**The formation energy across crystals that contain boron: finding a match to a target**

The task is to find, among 13 crystals that contain boron, a crystal whose formation energy is -0.2922 eV/atom to within 0.0700 eV/atom. Candidates are computed one by one with PBE in SIESTA.

From earlier calculations, the candidates have these values of volume per atom:

```
candidate   structure  volume per atom (Å³)
TaNb2WB4          R3m                11.943
B2PN             P3m1                 8.962
In2B5P7           R3m                15.492
Ga3B2Sb2P3        R3m                20.372
Mg3InB          Pm-3m                20.224
NbBO4        I4_1/amd                 9.095
AlBN2              C2                 9.132
MgMn2B2          Cmmm                10.008
GaBSbAs          P3m1                21.646
ScGa2B3N6        P3m1                 9.266
Sr2BBrN2         R-3m                22.205
In5BAs4P2          P1                26.761
BAs          wurtzite                14.234
```

We choose with a rule drawn from earlier results for crystals that contain boron: a larger volume per atom mostly means a higher formation energy.

The search begins with Ga3B2Sb2P3, which gives 0.0410 eV/atom. The result lies above the target. We therefore move to In2B5P7, with a smaller volume per atom of 15.492 Å³, and obtain -0.1282 eV/atom. A linear estimate based on the last two results suggests a volume per atom of about 10.762 Å³. We therefore calculate MgMn2B2, whose volume per atom of 10.008 Å³ is the nearest remaining, and find -0.3045 eV/atom. That matches -0.2922 eV/atom within the tolerance, so this crystal is the one sought, found after three runs.